## Finding a target shear modulus among crystals of space group Pmmm

This search goes through 12 crystals of space group Pmmm, calculating the shear modulus of each in turn with PBEsol in the unnamed plane-wave code, until one reaches 34.16 GPa within 6.00 GPa. Listed below is the volume per atom for each candidate, taken from earlier calculations.

```
candidate   volume per atom (Å³)
Ti3NbN4                    9.620
Al4NiIr2Ru                12.925
MgZnCu2O4                  9.297
Ag3Pt                     16.110
Zn6Ni5Au                  12.116
Sn4Se3S                   25.686
HfTa3C4                   11.212
MnFeNi5Pt                 11.420
Nb3AgPtW3                 16.340
ZnAgPt2                   14.909
TiPtSi2                   13.948
ZrHfTi2N4                 10.588
```

Guiding the choice is a trend from earlier results for crystals of space group Pmmm: those with a larger volume per atom mostly have a lower shear modulus.

1. Starting with ZrHfTi2N4 gives 178.35 GPa.
2. Too high. Turning to a larger volume per atom, the next candidate is Nb3AgPtW3 (16.340 Å³), which gives 60.49 GPa.
3. Since the result exceeds the target, Sn4Se3S follows, with a larger volume per atom of 25.686 Å³, and yields 31.85 GPa.

Sn4Se3S meets the target of 34.16 GPa with 31.85 GPa, after three runs.